To find the crystal among 11 crystals of three elements whose minimum direct gap is 3.50 eV, within 0.20 eV, the candidates were calculated one by one with VASP 6.6.1 at the PBE level. The table below gives the formation energy for each candidate, taken from earlier calculations.

| candidate | formation energy (eV/atom) |
|---|---|
| Pb3Se2S (P-3m1) | −0.56 |
| Ca2ZnO3 (Immm) | −2.37 |
| Li5HfP3 (C2/c) | −0.82 |
| Si6PbC7 (I-4m2) | 0.06 |
| BaCO3 (Pnma) | −2.25 |
| Mg2CdAs2 (P-3m1) | −0.38 |
| HfCdO3 (R32) | −2.50 |
| BeSiN2 (I-42d) | −1.22 |
| CsAu2Cl3 (Cmcm) | −0.71 |
| Li2CO3 (C2/c) | −1.95 |
| In4AsP3 (P-43m) | −0.23 |

Earlier results for crystals of three elements show that those with a higher formation energy mostly have a smaller minimum direct gap, and this trend was used to guide the choice of candidates.

I started with Mg2CdAs2, and its minimum direct gap comes out as 0.19 eV. The value is below the target, so the search moves to a candidate with a lower formation energy. This is Li2CO3, whose formation energy is −1.95 eV/atom, and it gives 5.21 eV. A straight line through the last two results puts the target at a formation energy of about −1.42 eV/atom. Of the remaining candidates, BeSiN2 comes closest with −1.22 eV/atom, and it gives 3.56 eV. That is within the tolerance, which identifies this crystal as the one being searched for.